# Volume per atom of Ca3NCl3 (Pm-3m) as a function of pressure

Using PBEsol in VASP 6.6.1, runs at several settings of the pressure are made until the volume per atom of Ca3NCl3 (Pm-3m) lies within 0.04 Å³ of 21.26 Å³. The available settings are limited to 0, 0.5, 1 and 2 GPa.

The first run, at 0 GPa, gives 21.62 Å³.

So far the value is too high. The next setting, 1 GPa, is chosen on the side indicated by the fact that pressure lowers the volume per atom, and it gives 21.25 Å³.

This run is within the tolerance, and the search concludes after two runs.

An exact value of 21.26 Å³ corresponds, by interpolation between the runs, to about 0.973 GPa.